**Finding the pressure at which ReSnSe4 (P3m1) has the desired change in volume per atom**

Runs with rev-vdW-DF2 in VASP 6.6.1 were used to locate the pressure at which the change in volume per atom of ReSnSe4 (P3m1) equals -4.184 % to within 0.200 %. We can run the calculations at 0.5, 1, 1.5 and 2 GPa and at no other setting.

The first run, at 2 GPa, gives -4.768 %.
The opening run was at the limit of the settings and gave too low a value. All other settings are therefore on the same side, and 1 GPa came next. It returned -2.684 %.
A linear estimate from the last two points puts the target near 1.72 GPa. The closest setting that can be run is 1.5 GPa, and it gives -3.808 %.
The search ends without a match. The results for 1.5 GPa and 2 GPa, which are adjacent settings, bracket -4.184 %, yet both miss the tolerance. Best is 1.5 GPa with -3.808 %, and interpolating linearly gives about 1.70 GPa.